The task is to find which of 10 crystals of space group Cmmm has a volume per atom of 11.70 Å³, within 0.30 Å³. The volume per atom is calculated for one candidate at a time, with SevenNet-0 in SevenNet 0.13.0. The following list gives the known mean atomic mass for all candidates.

```
candidate  mean atomic mass (u)
TiMnO4                    27.80
TiNbV2O8                  30.89
MgZnCl4                   38.58
Y3NbO7                    42.87
GeSnS2O2                  47.91
FeSnF4                    41.76
ZrTi3N4                   36.36
TiNb3O8                   37.88
Fe2PdPt                  103.30
NbW3                     161.11
```

Earlier results for crystals of space group Cmmm show that those with a higher mean atomic mass mostly have a larger volume per atom, and we use this to guide the choice of the next candidate.

The first candidate is ZrTi3N4, whose volume per atom comes out at 10.35 Å³. Since the result is below the target, we turn to a crystal with a higher mean atomic mass, namely GeSnS2O2 (47.91 u). It gives 16.24 Å³. Taking the last two results as points on a straight line places the target at a mean atomic mass near 39.01 u. With 38.58 u, MgZnCl4 is the nearest remaining candidate. It gives 22.36 Å³. Contrary to the rule of thumb, MgZnCl4 takes us further from the target. The mean atomic mass evidently does not decide everything, and we go on from here. Since the result is above the target, we turn to a crystal with a lower mean atomic mass, namely TiNb3O8 (37.88 u). It gives 11.90 Å³. This crystal satisfies the target of 11.70 Å³, which ends the search.